**Lattice parameter a of SnO2 (rutile) as a function of pressure**

This search seeks the pressure at which the lattice parameter a of SnO2 (rutile) equals 4.77 Å within 0.01 Å, computed with PBEsol in VASP 6.6.1. Calculations are available only at 0, 4, 8 and 12 GPa.

The run at 8 GPa returns 4.70 Å. The result so far is too low. Given that pressure usually shortens the lattice parameters, 0 GPa is run next and yields 4.77 Å. This is within tolerance of the target, and no further runs are needed.